**TaPtIrW (Pmm2): choice of pressure for a target volume per atom**

At what pressure does the volume per atom of TaPtIrW (Pmm2) reach 14.90 Å³, within 0.03 Å³? Calculations with PBEsol in VASP answer this. Runs are available only at 0, 4, 8 and 12 GPa.

At 0 GPa, the first result is 15.27 Å³.
The value so far is too high. It is known that pressure lowers the volume per atom. The next setting is therefore 4 GPa. It gives 15.09 Å³.
A straight line through the last two runs reaches the target at about 8.2 GPa. The nearest available setting is 8 GPa. It gives 14.91 Å³.
That is within the allowed distance from 14.90 Å³. The search is complete.